**Search for the share of In replaced by Ga that gives InSb (zinc blende) a target mean nearest-neighbour distance**

The question is at which share of In replaced by Ga the mean nearest-neighbour distance of InSb (zinc blende) reaches 2.6534 Å, within 0.0090 Å. Calculations with MACE-MPA-0+D3(BJ) in MACE 0.3.16 answer it. Only the settings 0, 25, 50, 75 and 100 % are available for runs.

Run 1: 75 %. Result: 2.6825 Å. This is above the target. A second point is needed to see the trend. It is taken at 50 % and gives 2.7068 Å. The target lies the other way. The run at 100 % gives 2.6522 Å. The tolerance is met. The search concludes with three runs in total. An exact 2.6534 Å would follow at roughly 99.0 %, by interpolation between runs.

The table below lists all runs described above, in the order in which they were made.

```
share replaced (%)  mean nearest-neighbour distance (Å)
75                                               2.6825
50                                               2.7068
100                                              2.6522
```